Which of 9 crystals of space group R-3c that contain oxygen has a volume per atom of 10.179 Å³, within 0.200 Å³? We calculate the volume per atom with LDA in SIESTA, one candidate at a time.

We already have the mean atomic mass for each crystal, as follows.

| candidate | mean atomic mass (u) |
|---|---|
| SO3 | 20 |
| Al2O3 | 20 |
| Cr2O3 | 30 |
| ZnCO3 | 25 |
| Bi2O3 | 93 |
| In2O3 | 56 |
| InFeO3 | 44 |
| CdGeO3 | 47 |
| Ga2O3 | 37 |

We can use a trend from earlier results for crystals of space group R-3c that contain oxygen: those with a higher mean atomic mass mostly show a larger volume per atom.

First, ZnCO3 is calculated, with a result of 8.897 Å³. Because the last result is too low, the next choice is Ga2O3, a crystal with a higher mean atomic mass (37 u). It gives 9.546 Å³. A linear estimate from the last two results places the target near a mean atomic mass of 49 u. The nearest remaining candidate is CdGeO3 (47 u), which yields 10.206 Å³. The result is within the tolerance, so this is the crystal we were looking for.